Searching bismuth vacancies for a given defect formation energy

To find which of 11 bismuth vacancies reaches a defect formation energy of 1.78 eV (within 0.20 eV), I calculated candidates one after the other using PBEsol in the unnamed plane-wave code. From calculations done before, the outward shift of the neighbours of each candidate is as follows:

| candidate | crystal structure | defect | mean outward shift of neighbours (Å) |
|---|---|---|---|
| BaSrBiCl | P4/mmm | Bi vacancy, cell of 31 atoms | -0.01 |
| BiFeO3 | R3c | Bi vacancy, cell of 39 atoms | 0.15 |
| SrAgBiSe3 | P2_1/m | Bi vacancy, cell of 23 atoms | -0.04 |
| Ag2BiO3 | Pc | Bi vacancy (site 2 of 2), cell of 23 atoms | 0.55 |
| KBiS2 | R-3m | Bi vacancy, cell of 27 atoms | 0.19 |
| LiBiO3 | R-3 | Bi vacancy, cell of 39 atoms | 0.31 |
| YPdBi | half-Heusler | Bi vacancy, cell of 23 atoms | 0.08 |
| Bi3SbTe6 | – | Bi vacancy (site 3 of 3), sheet, cell of 19 atoms | 0.20 |
| YBi | rock salt | Bi vacancy, cell of 31 atoms | 0.01 |
| InAu3BiSb | P2_1/m | Bi vacancy, cell of 23 atoms | 0.09 |
| GeBi2O5 | Cmc2_1 | Bi vacancy, cell of 31 atoms | 0.38 |

Among bismuth vacancies, a larger outward shift of the neighbours has mostly gone with a higher defect formation energy in earlier results. That steered which candidate I picked next.

First up was the Bi vacancy in InAu3BiSb, with a result of 0.53 eV. With the result too low, the Bi vacancy in KBiS2 came next because of its larger outward shift of the neighbours (0.19 Å). It gave 4.85 eV. Going by a straight line through the last two results, an outward shift of the neighbours of about 0.12 Å should hit the target. That made the Bi vacancy in BiFeO3, with 0.15 Å, the next choice, and it gave 2.55 eV. The search has come to an end without a match. Going by the results so far and the rule that guided the search, the crystal we want should have an outward shift of the neighbours between 0.09 Å and 0.15 Å, but none of the untried candidates falls in that range. The closest I got was the Bi vacancy in BiFeO3, at 2.55 eV.